Tuning the lattice parameter b of Li4GeCO6 (C2) by pressure

This search concerns Li4GeCO6 (C2): which pressure gives a lattice parameter b of 5.3752 Å, within 0.0090 Å? Each run is a SevenNet-l3i5 calculation in SevenNet. Only the settings 0, 4, 8, 12 and 16 GPa are available, so the search is limited to these values.

The search opens with a run at 16 GPa, which gives 5.1887 Å. The current value is too low. From physics, pressure usually shortens the lattice parameters. That points us to 12 GPa, and the run gives 5.2347 Å.

The linear estimate from the last two runs puts the target near −0.2 GPa. We run at 0 GPa, the closest setting available, and get 5.3734 Å. The value lies within the tolerance of the target, so no further runs are needed.

The runs described above are summarized below in the order they were performed.

| pressure (GPa) | b (Å) |
|---|---|
| 16 | 5.1887 |
| 12 | 5.2347 |
| 0 | 5.3734 |